Which of 11 crystals that contain titanium has a shear modulus of 100.57 GPa, within 5.00 GPa? We calculate the shear modulus one candidate at a time with PET-MAD-S 1.6 in UPET.

For each candidate, the table gives the formation energy known from earlier calculations.

| candidate | structure | formation energy (eV/atom) |
|---|---|---|
| TiZn | CsCl type | -0.230 |
| TiSi4C5 | Imm2 | -0.281 |
| TiTa2Nb3N6 | Cm | -1.288 |
| Ti3Ta2CN4 | Cm | -1.339 |
| TiRuWC | P-6m2 | -0.415 |
| TiTaSi2 | Pmmm | -0.367 |
| TiAlRu2 | Heusler | -0.873 |
| Ti2PdPtSi4 | Pm | -0.482 |
| HfTi2TaSi4Ge4 | C222 | -0.408 |
| HfTi2C3 | I4/mmm | -1.037 |
| Ti3In3Ir2 | P-62m | -0.603 |

Earlier results on crystals that contain titanium guide the search. In that group, crystals whose formation energy is higher mostly have a lower shear modulus. The first candidate is TiTa2Nb3N6, and its shear modulus comes out as 119.45 GPa. The value lies above the target, so the next candidate has a higher formation energy: TiAlRu2 at -0.873 eV/atom, giving 97.51 GPa. This meets the target 100.57 GPa, so this crystal is the one we look for. The search ends after two runs.